Finding the biaxial strain in the (001) plane at which Zr3Hf2O10 (I4/mmm) reaches a target volume per atom

At which biaxial strain in the (001) plane does the volume per atom of Zr3Hf2O10 (I4/mmm) reach 11.470 Å³, within 0.020 Å³? Calculations with SevenNet-l3i5 in SevenNet are used to find it. No settings other than 0, +0.75, +1.5 and +2.25 % can be run.

Run 1, at 0 %: 11.191 Å³. Value too low. The correction follows from the fact that stretching a crystal usually gives it more volume, so +1.5 % is run next and gives 11.459 Å³. That meets the target of 11.470 Å³. Search complete.